Using vdW-DF-C09 in SIESTA, I searched for the biaxial strain in the (001) plane that gives TiCd (P4/nmm) a density of states near the Fermi level of 0.646 states/eV per atom, within 0.008 states/eV per atom. My calculations cover 0, +1, +2 and +3 % and nothing else.

My first run is at 0 % and yields 0.610 states/eV per atom. The first run uses the setting at one end of the range and gives a value that is too low. Only settings on one side remain, so +2 % comes next. It gives 0.704 states/eV per atom. A straight line through the last two runs reaches the target at about +0.8 %. The nearest available setting is +1 %, which gives 0.647 states/eV per atom. With this, the search is done. The result is within the tolerance, and it took three runs.